# Finding the share of Al replaced by Ga that gives AlIn3N4 (P3m1) a target lattice parameter c

This search aims to find the share of Al replaced by Ga at which AlIn3N4 (P3m1) attains a lattice parameter c of 11.2219 Å, to within 0.0020 Å, using PBEsol calculations in Quantum ESPRESSO 7.5. Because the runs could be performed only at 0, 33.3, 66.7 and 100 %, the search for the wanted value is restricted to these settings.

A first calculation at 33.3 % gives 11.1840 Å. Since the value is too low and one point gives no direction, we try 66.7 % next, which yields 11.1996 Å. Continuing in the same direction, a run at 100 % gives 11.2210 Å, since the last step had not gone far enough. The value is therefore acceptable, and the search concludes after three runs in total.

Taken together, the runs form the sequence shown in the table below, from first to last.

| share replaced (%) | c (Å) |
|---|---|
| 33.3 | 11.1840 |
| 66.7 | 11.1996 |
| 100 | 11.2210 |